## Tuning the density of NbV (Cmmm) by biaxial strain in the (010) plane

We ask at which biaxial strain in the (010) plane the density of NbV (Cmmm) reaches 7.67 g/cm³, within 0.01 g/cm³, and answer with PBEsol calculations in Quantum ESPRESSO. Runs are available at -2.4, -1.2, 0, +1.2 and +2.4 % and at no other setting.

A first calculation at 0 % gives 7.80 g/cm³. It is known that stretching a crystal usually lowers its density. As the present result is too high, the search continues with +2.4 % and finds 7.67 g/cm³. The value is close enough to the target, so the search concludes after two runs.